The question was which of 9 crystals of space group I-4m2 that contain nitrogen had a band gap of 2.416 eV, within 0.100 eV. We calculated the band gap one candidate at a time, with PBE in GPAW 26.7.0. The geometries came from an earlier relaxation with PBEsol.

Each candidate came with a known mean atomic mass, shown below.

```
candidate	mean atomic mass (u)
Ga2InN3	49
Nb4CN2	59
AlGa2As2N	55
Al2InN3	35
Al2GaN3	28
ScAl2N3	23
Ga3AsN2	52
Ta2Nb2CN2	84
AlGa2N3	35
```

Earlier results for crystals of space group I-4m2 that contain nitrogen showed a pattern. Those with a higher mean atomic mass mostly had a smaller band gap. This guided the choice. A first calculation on Ga3AsN2 gave a band gap of 0.000 eV. Below the target. A crystal with a lower mean atomic mass was needed. We took ScAl2N3 (23 u), which gave 2.434 eV. This was the one. It met the target of 2.416 eV, and the search ended after two runs.